Screening films with (110) faces for a wanted ionisation energy

We are looking among 8 films with (110) faces for one with an ionisation energy of 8.563 eV, to within 0.100 eV. Each candidate is calculated separately with PBE0@PBE in GPAW 26.7.0. The crystal structures were relaxed beforehand with PBE, not with the method used for these values.

Before starting, it helps to have the band gap of each candidate at hand. These values come from earlier calculations:

\begin{tabular}{lrrr}
\hline
candidate & crystal structure & film & band gap (eV) \\
\hline
Pb2SeS(110) & P4/mmm & 9.2 Å & 1.935 \\
Cd2As2O7(110) & C2/m & 16.7 Å & 4.175 \\
CsKSnCl6(110) & F-43m & 7.4 Å & 4.879 \\
C(110) & diamond & 16.4 Å, H-capped & 3.338 \\
HfGeTe4(110) & Cmc2\_1 & 7.7 Å & 1.627 \\
AlN(110) & zinc blende & 10.9 Å & 4.505 \\
TlI(110) & rock salt & 15.1 Å & 3.795 \\
HfSnS4(110) & I4\_1/a & 6.6 Å & 1.483 \\
\hline
\end{tabular}

For films with (110) faces, earlier results show an ionisation energy that is mostly higher where the band gap is larger. We let this guide which candidate to try.

First up is C(110), with a result of 3.871 eV.

The result is below the target. We move to a larger band gap and pick CsKSnCl6(110) (4.879 eV), which gives 8.600 eV.

The result lies within the tolerance, so this crystal is the one we wanted.